Crystal selection by density among crystals of three elements

Target: density of 6.84 g/cm³, tolerance 0.20 g/cm³. Candidates: 9 crystals of three elements. Method: PBE. Program: CP2K. Calculations are made one candidate at a time.

Each candidate is listed with its mean atomic mass, which does not need to be calculated.

```
candidate         mean atomic mass (u)
Ge2SeS (P4/mmm)                  64.07
PdPt3Si4 (Pm)                   100.50
NiPtS2 (Pmmm)                    79.47
HfTaC (P3m1)                    123.82
PdIrSi2 (Pmc2_1)                 88.70
HfSiO4 (I-4m2)                   45.10
YTiC4 (Pmmm)                     30.80
Ca3P2O8 (R-3m)                   23.86
ZrWC (P3m1)                      95.69
```

Selection rule, valid for crystals of three elements: a higher mean atomic mass mostly indicates a higher density, according to earlier results.

The first candidate is Ca3P2O8. Its density is 3.32 g/cm³. The value is too low. Ge2SeS, with its higher mean atomic mass of 64.07 u, is calculated next and yields 4.93 g/cm³. From a linear estimate, the target corresponds to a mean atomic mass near 111.77 u. PdPt3Si4, with 100.50 u, is the nearest remaining choice and gives 10.89 g/cm³. Joining the last two results by a straight line gives a mean atomic mass of about 75.74 u for the target. The closest candidate left is NiPtS2, at 79.47 u, which yields 7.50 g/cm³. Search terminated without result. From the results so far and the search rule, the sought crystal should have a mean atomic mass between 64.07 u and 79.47 u. None of the untried candidates falls in this interval. Closest value obtained: 7.50 g/cm³, for NiPtS2.